In search of the right thickness of a hydrogen-capped film with (110) faces: the minimum direct gap of SiSn (zinc blende)

My question here is simple: what thickness of a hydrogen-capped film with (110) faces brings the minimum direct gap of SiSn (zinc blende) to 1.03 eV, give or take 0.02 eV? To find out, I ran PBE calculations in GPAW 26.7.0. The atomic positions and cells had been relaxed with PBEsol before I ran these calculations. I could only run the calculations at 6.4, 8.5, 10.6 and 12.7 Å, so the answer has to come from those settings.

The first calculation, at 8.5 Å, comes out at 1.24 eV. The result is too high, and I do not yet know which way to turn. At 10.6 Å, I get 1.10 eV.

Right direction, not far enough. The next run, at 12.7 Å, gives 1.02 eV. Since this is within the tolerance, there was no need for another run.

The following table collects each of the runs mentioned so far, from first to last.

| thickness (Å) | minimum direct gap (eV) |
|---|---|
| 8.5 | 1.24 |
| 10.6 | 1.10 |
| 12.7 | 1.02 |